Screening of crystals of two elements for a target elastic constant C33

We searched 13 crystals of two elements for a crystal whose elastic constant C33 equals 285.05 GPa to within 6.00 GPa, calculating one candidate at a time with MEAM in LAMMPS.

The table below gives the mean nearest-neighbour distance for each candidate, as obtained in previous calculations.

| candidate | structure | mean nearest-neighbour distance (Å) |
|---|---|---|
| Al3Co | P-6m2 | 2.57 |
| Co3Cu4 | R-3m | 2.52 |
| FeCo8 | I4/mmm | 2.47 |
| ZrAg | P4/nmm | 2.91 |
| CoCu | R-3m | 2.52 |
| V8Pt | I4/mmm | 2.62 |
| Ti7V | P-6m2 | 2.85 |
| Ni2Pd | I4/mmm | 2.54 |
| Fe7Ni2 | P-31m | 2.53 |
| Al4Co | R-3m | 2.58 |
| Cu4Pd | I4/m | 2.56 |
| Al3Fe4 | I4/mmm | 2.48 |
| FeNi2 | I4/mmm | 2.47 |

The choice was guided by earlier results for crystals of two elements, in which a larger mean nearest-neighbour distance mostly went with a lower elastic constant C33.

The search began with FeNi2, which gave 311.37 GPa. Since the value exceeded the target, the next candidate had a larger mean nearest-neighbour distance. This was Fe7Ni2 (2.53 Å), which gave 283.09 GPa. This value agreed with the target of 285.05 GPa within the tolerance, and the crystal was taken as the one sought.